We searched 10 crystals of space group Cm for one with a minimum direct gap of 2.5 eV, to within 0.1 eV. Candidates were calculated one after the other with PBEsol in Quantum ESPRESSO 7.5. The following table lists the formation energy of each candidate, taken from earlier calculations.

```
candidate   formation energy (eV/atom)
YAl2GaO6                       -2.8306
AlB3PN3                        -0.7022
Zn2SeS                         -0.7311
Al4SbAsP2                      -0.3927
HfIn2GeO7                      -2.1520
ZrHfO4                         -3.5140
Mg2ZnHgSe4                     -0.7994
TaVO5                          -2.5893
Al3Ga2BN6                      -1.0346
Sc2GaInN4                      -1.0001
```

In earlier results for crystals of space group Cm, the formation energy and the minimum direct gap mostly move in opposite directions, so that a higher formation energy goes with a smaller minimum direct gap. We use this to pick candidates. The first candidate is Al4SbAsP2, whose minimum direct gap comes out as 0.8 eV. Since the result is too low, we moved to a lower formation energy and calculated HfIn2GeO7 (-2.1520 eV/atom), obtaining 2.5 eV. With this result, the crystal is identified after two runs.